Here's the question. We have 10 elemental crystals. Which one has an elastic constant C12 of 35 GPa, within 7 GPa? We calculate the elastic constant C12 with LAK in VASP, one candidate at a time.

Here is what earlier calculations give for the volume per atom of each candidate.

| candidate | structure | volume per atom (Å³) |
|---|---|---|
| Ti | fcc | 18.200 |
| Rh | fcc | 14.499 |
| Ir | fcc | 14.622 |
| Cr | bcc | 11.732 |
| Al | fcc | 15.820 |
| Sn | diamond | 38.069 |
| Ta | bcc | 19.010 |
| Ru | fcc | 14.136 |
| Na | bcc | 37.252 |
| Au | fcc | 19.253 |

Earlier results for elemental crystals show a pattern. Those with a larger volume per atom mostly have a lower elastic constant C12. We use that to pick the next candidate. First candidate: Ta. Result: 167 GPa. Above target. Next is Na, whose volume per atom is larger, at 37.252 Å³. We get 12 GPa. That's below the target. We go for a smaller volume per atom: Au, with 19.253 Å³. Result: 96 GPa. Here is where the search stands after three runs. Going by the results and the rule that guided us, the crystal we want should have a volume per atom between 19.253 Å³ and 37.252 Å³. No candidate left to try sits in that window. The closest result was for Na, with 12 GPa.